Here is how I searched 8 crystals that contain aluminium for a band gap of 1.187 eV, to within 0.070 eV. Each candidate was calculated separately with LDA in SIESTA. The atomic positions and cells were taken from a prior r2SCAN relaxation. I already had the mean atomic mass for all of them:

```
candidate	mean atomic mass (u)
YAlInN3 (Imm2)	45.45
AlGaSbP (P3m1)	62.36
Y2AlIn3N6 (Cm)	52.77
Al4Ga2AsP5 (Cm)	39.76
Al2GaInN4 (I-4)	36.82
AlBN2 (Pca2_1)	16.45
AlGa3In2N6 (P3m1)	45.82
ScAl2In3N6 (C2)	43.95
```

I chose with one rule in mind: for crystals that contain aluminium, earlier results show the mean atomic mass and the band gap mostly move in opposite directions, so a higher mean atomic mass points to a smaller band gap.

The first candidate was Al2GaInN4. Its band gap is 2.291 eV.

Too high. Next I took AlGa3In2N6, whose mean atomic mass is higher (45.82 u), and got 0.671 eV.

A linear estimate from the two latest results gives a mean atomic mass near 42.95 u. I picked ScAl2In3N6, whose mean atomic mass of 43.95 u is closest, and found 1.708 eV.

That was too high. I tried YAlInN3 next, with a mean atomic mass of 45.45 u, which is higher, and found 1.292 eV.

In short, the search is over and nothing matched. The rule behind the search, together with what I have seen so far, puts the wanted mean atomic mass between 45.45 u and 45.82 u. Not one of the candidates left to try lies between those values. Across four runs, the closest I came was YAlInN3, at 1.292 eV.